Let us find the strain along [0001] under uniaxial stress at which Co2NiRu2Si10 (R3m) reaches a transverse strain of 0.49 %, to within 0.07 %. We try settings one at a time, calculating each with SevenNet at the SevenNet-0 level. Keep in mind that results can be obtained for -1.5, -0.75, +0.75 and +1.5 % only, so those are the settings we can check.

We start at +1.5 %. The result is -0.71 %. So far the result is too low. Here it helps that a crystal that is stretched in one direction usually shrinks across it. Following that, we move to +0.75 %, which gives -0.36 %. From the last two results, a straight line suggests about -1.07 %. So we try -0.75 %, the nearest available setting. The result is 0.36 %. The last step went the right way but not far enough, so we go further to -1.5 %. This gives 0.73 %. Settings -1.5 % and -0.75 % sit next to each other and bracket the target of 0.49 %, but both results fall outside the tolerance. So there is no setting to report, only the closest one, -0.75 %, which gives 0.36 %. Interpolating linearly between the two gives an estimate of about -1.01 %.